Finding the biaxial strain in the (010) plane that gives GaAl3N4 (Pm) a target minimum direct gap

This workflow looks for the biaxial strain in the (010) plane that brings the minimum direct gap of GaAl3N4 (Pm) to 3.15 eV, with a tolerance of 0.03 eV. The calculations use PBE+D4 in VASP. The calculations start from structures that were relaxed earlier with PBEsol. Only the settings -2, -1, 0, +1 and +2 % can be computed.

A first run is made at -2 %. It gives 3.67 eV.

With the first run at the edge of the available settings already too high, the search can only continue in one direction. It proceeds to -1 %, where the result is 3.62 eV.

The direction was right, and the next run goes further along it, to 0 %. The result there is 3.56 eV.

The change was in the right direction but too small. Moving further, to +2 %, gives 3.16 eV.

This value matches 3.15 eV within the tolerance, which ends the search.

The table below lists every run described above, in the order in which it was made.

| strain (%) | minimum direct gap (eV) |
|---|---|
| -2 | 3.67 |
| -1 | 3.62 |
| 0 | 3.56 |
| 2 | 3.16 |